**Screening of crystals that contain silicon for a chosen density**

The question is which of 10 crystals that contain silicon has a density of 8.264 g/cm³, within 0.400 g/cm³. The density is calculated with PBEsol in the unnamed code, one candidate at a time.

The candidates and their known mean atomic masses are as follows.

```
candidate,structure,mean atomic mass (u)
Ni6Pd2Si3Ge,Pm,60.16
Ir3Si,Cu3Au type,151.19
SiGe3,P-3m1,61.49
TiTaSi2Ge2,C2,71.71
CdSiN2,R-3m,42.13
YSi2,I4/mmm,48.36
Ir5Si3Ge2,P4/mmm,119.06
Si2Se3S,Fmm2,54.19
Si7Sn,R3m,39.41
Zr3Si3N8,R3,33.57
```

Earlier results for crystals that contain silicon show a trend. Those with a higher mean atomic mass mostly have a higher density. This guides the choice of candidates. First, Si7Sn is tried. Its density is 3.029 g/cm³. Too low. The next pick is SiGe3, whose mean atomic mass is higher, at 61.49 u. It gives 4.645 g/cm³. A linear estimate from the last two results gives a mean atomic mass of about 110.94 u. The closest remaining candidate is Ir5Si3Ge2, with 119.06 u. Its result is 14.462 g/cm³. By a straight line through the last two points, the target needs a mean atomic mass of about 82.71 u. Of the remaining crystals, TiTaSi2Ge2 is closest with 71.71 u. It yields 8.026 g/cm³. This crystal matches the target of 8.264 g/cm³. The search is complete after four runs.